# The formation energy as a selection criterion for crystals with the half-Heusler structure

Target: a formation energy of 0.1437 eV/atom, within 0.0200 eV/atom, among 10 crystals with the half-Heusler structure. Method: PBE+D3(BJ) in CP2K, one candidate per run. The following values of volume per atom come from earlier calculations on the candidates.

| candidate | volume per atom (Å³) |
|---|---|
| LiAgTe | 23.0 |
| MgCuSn | 19.9 |
| LiMgSn | 21.6 |
| ZnInAs | 23.5 |
| LiHgP | 18.6 |
| LiAgS | 17.0 |
| LiAgSe | 19.3 |
| LiZnAs | 16.9 |
| LiAgO | 12.6 |
| MgAuSn | 22.5 |

The choice of candidates is guided by a trend seen in earlier results for crystals with the half-Heusler structure: where the volume per atom is larger, the formation energy is mostly higher as well.

Candidate 1 is MgCuSn, giving −0.1102 eV/atom. The value is too low. We move to a larger volume per atom and take LiAgTe (23.0 Å³), which gives −0.5161 eV/atom. The result for LiAgTe moved away from the target, against the rule of thumb, so the volume per atom is not all that counts. The search continues. Because the last result falls short of the target, ZnInAs is taken next for its larger volume per atom of 23.5 Å³. Its result is 0.1546 eV/atom. This value satisfies the tolerance, and the search among the crystals stops with this one.